A change in volume per atom of 2.162 %, within 0.200 %, is looked for among 12 cadmium-doped crystals. Candidates are calculated singly with PBE in the unnamed code.

For reference, distance to the site's neighbours is listed below for all candidates, taken from calculations made earlier.

<table>
<tr><th>candidate</th><th>crystal structure</th><th>defect</th><th>mean distance to neighbours (Å)</th></tr>
<tr><td>In3Ni2</td><td>P-3m1</td><td>Cd-doped, cell of 30 atoms</td><td>2.7092</td></tr>
<tr><td>GaBO3</td><td>R-3c</td><td>Cd-doped, cell of 40 atoms</td><td>2.0484</td></tr>
<tr><td>Zn2NiPd</td><td>Pmmm</td><td>Cd-doped, cell of 32 atoms</td><td>2.7637</td></tr>
<tr><td>Ag3Sn</td><td>Pmmn</td><td>Cd-doped, cell of 32 atoms</td><td>3.0522</td></tr>
<tr><td>GaAlP2</td><td>P-4m2</td><td>Cd-doped, cell of 32 atoms</td><td>2.5246</td></tr>
<tr><td>AuPS4</td><td>I-4</td><td>Cd-doped, cell of 24 atoms</td><td>2.5749</td></tr>
<tr><td>MnS</td><td>R-3m</td><td>Cd-doped, cell of 28 atoms</td><td>2.6745</td></tr>
<tr><td>In3Sn</td><td>Cmmm</td><td>Cd-doped, cell of 32 atoms</td><td>3.3639</td></tr>
<tr><td>Li2AuP</td><td>P6_3/mmc</td><td>Cd-doped, cell of 32 atoms</td><td>2.8970</td></tr>
<tr><td>AlGa3As2P2</td><td>Cm</td><td>Cd-doped, cell of 32 atoms</td><td>2.5579</td></tr>
<tr><td>GaInSbP</td><td>R3m</td><td>Cd-doped, cell of 28 atoms</td><td>2.7194</td></tr>
<tr><td>Ba2TaAlO6</td><td>P4/mmm</td><td>Cd-doped, cell of 40 atoms</td><td>2.3199</td></tr>
</table>

Among cadmium-doped crystals, a larger distance to the site's neighbours has mostly been found together with a smaller change in volume per atom in earlier results. The choice of the next candidate was guided by this.

For Cd-doped In3Ni2, the first candidate, a change in volume per atom of -0.050 % is calculated.

With the result below the target, Cd-doped Ba2TaAlO6 is calculated next, as its distance to the site's neighbours of 2.3199 Å is smaller. This yields 7.382 %.

Following a straight line through the last two results, a distance to the site's neighbours of about 2.5933 Å should fit. Cd-doped AuPS4, with 2.5749 Å, is the nearest remaining and gives 2.986 %.

Fitting a straight line to the last two results gives a distance to the site's neighbours of about 2.6227 Å. So Cd-doped MnS is next, at 2.6745 Å. Its result is 2.026 %.

Since the result lies within the tolerance of the target, the search among the crystals is ended here, after four runs.